Searching among films that contain indium for a chosen ionisation energy

The task is to pick, from 11 films that contain indium, a crystal with an ionisation energy of 5.5 eV within 0.1 eV. We calculate the ionisation energy with PBEsol in VASP, one candidate at a time.

Earlier calculations give the band gap for every candidate, as listed in the following table.

```
candidate,crystal structure,film,band gap (eV)
Sc4InN5(110),I4/mmm,9.0 Å,0.792
GaIn2As2N(100),Imm2,7.7 Å,0.789
Al2In3P5(11-20),R3m,8.1 Å,1.297
GaInS2(100),Pmn2_1,9.4 Å,1.274
CaAlInO4(11-20),R3m,6.8 Å,2.125
In5As2P3(110),–,"10 Å, As at the surface",0.854
In5Sb2As3(11-20),R3m,6.6 Å,0.266
GaInAsN(11-20),P3m1,5.6 Å,0.460
AlIn4P5(11-20),R3m,4.1 Å,1.810
GaIn3As2P2(010),Cm,8.3 Å,1.165
YSc2AlInN5(010),Imm2,4.6 Å,1.082
```

For films that contain indium, a larger band gap mostly goes with a higher ionisation energy, as earlier results show. We use this to choose among the candidates. Starting with In5Sb2As3(11-20), we obtain 4.8 eV. The result is too low. Following the rule of thumb, we pick Sc4InN5(110), which has a larger band gap of 0.792 eV, and obtain 3.9 eV. Contrary to the rule of thumb, Sc4InN5(110) takes us further from the target. The band gap alone does not decide the outcome. Being below the target, this points to a larger band gap, so we try AlIn4P5(11-20) at 1.810 eV. It yields 5.5 eV. That settles the search: this crystal is the one that was looked for.